Which of 10 films that contain barium has a surface energy of 0.257 J/m² within 0.020 J/m²? To answer this, the surface energy was calculated candidate by candidate using PET-OMat-S in UPET 0.3.1. The candidates and their mean nearest-neighbour distances, as obtained in earlier calculations, are as follows.

```
candidate,crystal structure,film,mean nearest-neighbour distance (Å)
BaHfTe3(100),Pnma,4.0 Å,2.936
Ba3NaN(11-20),P6_3/mmc,12.5 Å,3.028
BaNi2As2(100),I4/mmm,6.1 Å,2.515
BaSrTiSnO6(100),I-4,5.7 Å,2.042
BaCdSbF(100),P4/nmm,6.8 Å,2.729
BaCeO3(001),Pnma,6.2 Å,2.255
BaCl2(001),Pnma,9.4 Å,3.076
BaAl4(100),I4/mmm,9.1 Å,2.851
BaFe2AsP(100),I4mm,5.8 Å,2.437
BaFe2As2(101),I4/mmm,7.6 Å,2.525
```

Among films that contain barium, a larger mean nearest-neighbour distance has mostly gone with a lower surface energy in earlier results, and the selection was made accordingly. The first candidate is Ba3NaN(11-20), with a surface energy of 0.105 J/m². The value lies below the target. BaAl4(100), whose mean nearest-neighbour distance is smaller at 2.851 Å, was calculated next and gives 0.692 J/m². The linear estimate from the last two results is a mean nearest-neighbour distance of about 2.982 Å. The closest remaining candidate is BaHfTe3(100), with 2.936 Å, and it yields 0.540 J/m². The search ended without a match. From the results obtained and the selection rule, the target crystal is expected to have a mean nearest-neighbour distance between 2.936 Å and 3.028 Å, but none of the untried candidates falls in this interval. The closest value was obtained for Ba3NaN(11-20), at 0.105 J/m².